For PbTe (rock salt), the task is to tune the share of Te replaced by Se until the mean nearest-neighbour distance is 3.114 Å, within 0.008 Å. Each setting is calculated with PBEsol in VASP. The calculations can be done at 0, 25, 50, 75 and 100 % and at no other settings.

At 50 %, the starting point, the result is 3.140 Å. Too high, and with one run we do not know in which direction to change the setting. The second run, at 0 %, gives 3.221 Å.

A linear estimate from the two most recent runs gives about 66 %. The nearest available setting is 75 %, which yields 3.100 Å. The target of 3.114 Å lies between the results for 50 % and 75 %, which are neighbouring settings, but neither result falls within the tolerance. The closest is 75 %, at 3.100 Å. A straight line between the two results reaches the target at about 66 %.